The aim is to find the strain along [001] under uniaxial stress at which AlGa2InP4 (Pm) has a volume per atom of 23.02 Å³, to within 0.02 Å³. Each run uses GFN1-xTB in tblite. No setting other than -2, -1, 0, +1 and +2 % is available for a run.

The first run, at 0 %, gives 22.90 Å³.

It is established that stretching a crystal usually gives it more volume. With the value so far too low, the search continues at +2 %. The result is 23.12 Å³.

The last two runs, joined by a straight line, meet the target near +1.1 %. Of the available settings, +1 % is closest. It gives 23.01 Å³.

The search ends here, after three runs. The result is within the tolerance.